Target for this series: a minimum direct gap of 7.825 eV for KZnF3 (cubic perovskite), within 0.008 eV, by adjusting the strain along [001] under uniaxial stress. Calculations are done with HSE06@PBE in GPAW. The structures used here are those obtained from a relaxation with PBEsol. It should be recorded that runs were possible at -2, -1, 0, +1 and +2 % and at no other settings.

A first calculation was made at +2 %. It gave 7.744 eV. Since the first run already sat at the end of the range and fell short of the target, the only settings left to test are on the opposite side. Setting 0 % was taken next and gave 7.830 eV. The target is thus met within the tolerance, and the search concludes.